Looking for the share of Mo replaced by W that puts the formation energy of Fe3Mo3Ge2 (Pmmm) at 0.175 eV/atom to within 0.006 eV/atom, using PBE calculations in VASP 6.6.1. The available settings are limited to 0, 33.3, 66.7 and 100 %, and the answer must be sought among these.

The first run, at 66.7 %, gives 0.150 eV/atom.

Below target. A second run at 33.3 % should show the direction. It gives 0.100 eV/atom.

That went the wrong direction. Next is 100 % on the other side, which gives 0.173 eV/atom.

That matches 0.175 eV/atom within the tolerance. Search finished.